## Finding the share of S replaced by Se that gives ZrS2 (single layer) the wanted lattice parameter a

We seek the share of S replaced by Se at which ZrS2 (single layer) attains a lattice parameter a of 3.686 Å to within 0.006 Å, determining it through PBE calculations in VASP 6.6.1. Only the settings 0, 25, 50, 75 and 100 % are accessible to the calculations, which restricts the comparison to these points.

The first run, at 50 %, gives 3.739 Å. This value is too high, and since a single run cannot show which direction to take, a second run is made at 0 %, giving 3.684 Å. This value is within the tolerance of the target, so no further runs were needed, and the search was complete after two runs. Interpolated between the runs, the setting for a value of precisely 3.686 Å is about 1.8 %.